Matching a required maximum zone-centre phonon frequency without LO shift within a set of crystals that contain oxygen

Target: a maximum zone-centre phonon frequency without LO shift of 571.9 cm⁻¹, within 10.0 cm⁻¹, among 13 crystals that contain oxygen. Each candidate is calculated with revPBE in SIESTA, one after the other.

The table below collects the mean nearest-neighbour distance of all candidates, as obtained in earlier calculations.

| candidate | structure | mean nearest-neighbour distance (Å) |
|---|---|---|
| SnSiO4 | Cmmm | 1.870 |
| ZrSiO4 | Cmmm | 1.879 |
| Na2LiNbO4 | P-6m2 | 2.067 |
| BaSnO3 | cubic perovskite | 2.287 |
| ZrSnPb2O6 | P4/mmm | 2.263 |
| SiO2 | P3_221 | 1.640 |
| CrWO6 | P4/mmm | 1.854 |
| HfNb2O6 | C222 | 1.926 |
| Zr2HfO6 | C2 | 1.966 |
| HgAs2O6 | P-31m | 1.956 |
| NaRhO2 | Fd-3m | 2.185 |
| Ga2O3 | R-3c | 1.973 |
| SiGeO4 | Cmmm | 1.838 |

The choice of candidate follows a trend from earlier results for crystals that contain oxygen: where the mean nearest-neighbour distance is larger, the maximum zone-centre phonon frequency without LO shift is mostly lower.

The search starts with Ga2O3, which gives 628.8 cm⁻¹.

The result lies above the target. Next is Na2LiNbO4, whose mean nearest-neighbour distance of 2.067 Å is larger, and the calculation gives 749.8 cm⁻¹.

The rule of thumb fails for Na2LiNbO4, whose result is further from the target. Other factors besides mean nearest-neighbour distance play a part, and the search continues. With the value too high, ZrSnPb2O6 follows, with a larger mean nearest-neighbour distance of 2.263 Å. It yields 703.5 cm⁻¹.

With the value too high, BaSnO3 follows, with a larger mean nearest-neighbour distance of 2.287 Å. It yields 566.5 cm⁻¹.

This crystal is the one that was looked for, and the search ends after four runs.